Locating the biaxial strain in the (0001) plane at which Al2O3 (R-3c) reaches a target minimum direct gap

Using GPAW 26.7.0 with LDA, we locate the biaxial strain in the (0001) plane at which Al2O3 (R-3c) reaches a minimum direct gap of 5.6 eV to within 0.1 eV. All calculations use structures that we first relax with PBE. The available settings are limited to -2, -1, 0, +1 and +2 %.

A first run at -2 % gives a value of 6.2 eV.
Since the first run starts from the edge of the range and gives too high a value, the search can only move one way. The run with 0 % follows and gives 5.9 eV.
A linear estimate from the last two runs places the target near +2.0 %. We run the closest available setting, +2 %, and obtain 5.3 eV.
A straight line through the last two runs reaches the target at about +1.0 %. The nearest available setting is +1 %, which gives 5.6 eV.
This satisfies the tolerance, and the search concludes.

The table below lists all runs described above in the order in which we performed them.

| strain (%) | minimum direct gap (eV) |
|---|---|
| -2 | 6.2 |
| 0 | 5.9 |
| 2 | 5.3 |
| 1 | 5.6 |